**Which biaxial strain in the (001) plane gives the target density in GeSnSe4 (I-4)**

For GeSnSe4 (I-4), the density is to be brought to 4.41 g/cm³ within 0.01 g/cm³ by choosing the biaxial strain in the (001) plane. Runs use PBE in CP2K 2026.2. Runs are possible only at -0.75, 0, +0.75 and +1.5 %.

First run at +0.75 %: the result is 4.34 g/cm³. The value so far is too low. Since stretching a crystal usually lowers its density, the next setting is -0.75 %, on the side this points to. It gives 4.41 g/cm³. That is within the tolerance, so the search ends here.